Which of 16 crystals that contain germanium has a minimum direct gap of 1.327 eV, within 0.100 eV? To find out, the minimum direct gap is calculated for one candidate at a time with PBEsol in VASP.

Below, the candidates are listed together with their mean atomic mass, which is already known.

| candidate | structure | mean atomic mass (u) |
|---|---|---|
| Ti2GeO6 | C2 | 29.4 |
| Ge4Sn3Te3Se4 | R3m | 96.1 |
| Li4GeO4 | P-1 | 18.3 |
| ZrHf2GeO8 | C222 | 54.1 |
| Ba2ZrGeO6 | Fm-3m | 53.5 |
| SiGe2Sn3N8 | C2/m | 45.8 |
| Si6Ge | R3m | 34.4 |
| CsGeI2F | P4/mmm | 95.7 |
| Cs2Ge2Br3Cl3 | P-4m2 | 75.7 |
| Cd4GeS6 | Cc | 65.0 |
| Si2GeSnO8 | Imm2 | 31.3 |
| HfGe2SnO8 | Cmm2 | 47.5 |
| Sr2MgGe2O7 | P-42_1m | 38.1 |
| Hf2GeSnO8 | P2 | 56.4 |
| Mg2ZrGeO6 | R3 | 30.8 |
| MgGeO3 | R-3c | 29.0 |

The choice of candidates is guided by what earlier results show for crystals that contain germanium, namely that those with a higher mean atomic mass mostly have a smaller minimum direct gap.

1. For the first candidate, Si2GeSnO8, the minimum direct gap is found to be 2.573 eV.
2. Being above the target, the result points toward a higher mean atomic mass, so we calculate Ba2ZrGeO6 (53.5 u) and find 3.948 eV.
3. The calculation for Ba2ZrGeO6 goes against the rule of thumb, since the result moved away from the target. Other factors besides the mean atomic mass matter, but we continue the search. Because the last value is too high, the next candidate should have a higher mean atomic mass. Ge4Sn3Te3Se4, at 96.1 u, is chosen and yields 0.221 eV.
4. From the last two points, a straight line reaches the target at a mean atomic mass of about 83.5 u. We therefore calculate Cs2Ge2Br3Cl3, whose mean atomic mass of 75.7 u is closest, and obtain 0.444 eV.
5. The result falls short of the target. We therefore choose Hf2GeSnO8, with its lower mean atomic mass of 56.4 u, and the calculation gives 3.176 eV.
6. If the last two results are joined by a straight line, the target falls at a mean atomic mass of about 69.5 u. The nearest candidate still available is Cd4GeS6, at 65.0 u, with a result of 1.306 eV.

This is within the tolerance around the target of 1.327 eV, so the crystal sought has been found.